### Adjustment of the volume per atom of La2AlPtSn2 (Imm2) by variation of biaxial strain in the (001) plane

At which biaxial strain in the (001) plane does La2AlPtSn2 (Imm2) attain a volume per atom of 27.184 Å³, within 0.040 Å³? The question was addressed by a series of PBE calculations in VASP 6.6.1. The runs are restricted to the settings 0, +0.8, +1.6 and +2.4 %.

The first setting tested was 0 %, giving 26.898 Å³. It is known that stretching a crystal usually gives it more volume. Because the current value is too low, +0.8 % was chosen next, and it yielded 27.167 Å³. This lies within the tolerance, and the search was completed.